## Adjusting biaxial strain in the (001) plane to reach a chosen in-plane stress in WMoO6 (P4mm)

The in-plane stress of WMoO6 (P4mm) should come to 3.42 GPa (tolerance 0.70 GPa). The biaxial strain in the (001) plane is varied, and each setting is calculated with MACE-MPA-0 in MACE 0.3.16. We can set up runs at -2, -1, +1 and +2 % and at no other setting.

First run at -1 %: -3.67 GPa. So far the value is too low. Known from physics: more stretching needs more tensile stress. Next run uses +2 % and gives 7.61 GPa.

A straight line through the last two runs reaches the target at about +0.9 %. The nearest available setting is +1 %, which gives 3.80 GPa. This meets the target of 3.42 GPa. Search ends.